With PBE+D3 in Quantum ESPRESSO 7.5, the minimum direct gap of 12 crystals of three elements is calculated in turn to find one within 0.100 eV of 2.784 eV. The structures were relaxed beforehand with PBE+D3(BJ). The candidates and their known mean atomic mass are as follows:

```
candidate  structure  mean atomic mass (u)
BiSbI6            R3                 136.5
AlB3N4          Pmm2                  14.4
Al4Se3S        P-6m2                  47.1
GaInSe2       P6_3mc                  85.6
Zn2BrCl3        P3m1                  52.8
BiIO          P4/nmm                 117.3
InCuCl4         R-3m                  53.4
In4Se3S         P3m1                  91.0
Hg3SeS2           C2                 124.1
LiBiCl4         C2/m                  59.6
PbBi4Te7       P-3m1                 161.4
Bi3SbTe6          Pm                 151.4
```

The choice is guided by earlier results for crystals of three elements: where the mean atomic mass is higher, values of minimum direct gap are mostly lower.

Calculated first, GaInSe2 gives 0.394 eV. Too low. Moving to a lower mean atomic mass, the next candidate is AlB3N4 (14.4 u), which yields 2.830 eV. The search therefore ends here with the crystal sought.